Finding the right formation energy among crystals that contain zirconium

Looking for a formation energy of -1.0708 eV/atom within 0.0500 eV/atom among 13 crystals that contain zirconium, calculating one candidate at a time with PBE+D3(BJ) in VASP.

Earlier calculations give the mean nearest-neighbour distance for all candidates, collected in this table.

\begin{tabular}{lrr}
\hline
candidate & structure & mean nearest-neighbour distance (Å) \\
\hline
ZrWS4 & P-6m2 & 2.485 \\
ZrSnTeSeS2 & P3m1 & 2.664 \\
ZrTeSe & R3m & 2.767 \\
ZrHfAs2Br2 & P2/m & 2.674 \\
ZrTiCl8 & P-1 & 2.325 \\
ZrPt2Te5Se & P3m1 & 2.718 \\
Zr2TeSe2S & P3m1 & 2.689 \\
ZrHfSnTe6 & P3m1 & 2.904 \\
ZrBrN & Pmmn & 2.345 \\
ZrNb4TeSe9 & P3m1 & 2.627 \\
ZrPtP2F2 & Pm & 2.158 \\
ZrHf4TeSe9 & P3m1 & 2.683 \\
ZrSe2 & P4\_2/nmc & 2.679 \\
\hline
\end{tabular}

Among crystals that contain zirconium, a larger mean nearest-neighbour distance mostly goes with a higher formation energy in earlier results. We use that to guide the choice.

ZrHfSnTe6 goes first and gives -0.5899 eV/atom. The last result is above the target, so the search moves to a smaller mean nearest-neighbour distance. ZrSnTeSeS2, with 2.664 Å, gives -0.8619 eV/atom. The linear estimate points to a mean nearest-neighbour distance of about 2.480 Å. Closest among the rest is ZrWS4, with 2.485 Å. Result: -1.1193 eV/atom. ZrWS4 meets the target with -1.1193 eV/atom, after three runs.